Question: at which biaxial strain in the (11-20) plane does the volume per atom of LiNbO3 (R-3c) come to 10.38 Å³, within 0.02 Å³? I answer it with PBE calculations in VASP. Runs are possible at -3, -2, -1 and 0 % only.

I start at −1 %. It gives 10.70 Å³. Current result: too high. Because stretching a crystal usually gives it more volume, the next setting is −3 %. It gives 10.39 Å³. This is close enough to 10.38 Å³. The search ends after two runs.